The share of Zn replaced by Fe is sought at which ZnS (wurtzite) has a lattice parameter a of 3.8508 Å, with a tolerance of 0.0005 Å. Calculations with MACE-MPA-0 in MACE decide the question. Only the settings 0, 5.56, 12.5 and 25 % can be computed.

The search begins at 25 %, where the value obtained is 3.8343 Å.
With 12.5 %, the next run gives 3.8472 Å. This setting was chosen because the first run, made at the outermost available setting, gave a value below the target, which leaves settings on one side only.
The change was in the correct direction but too small. Continuing to 5.56 % gives 3.8505 Å.
The tolerance is met, and no further runs are needed. The search took three runs.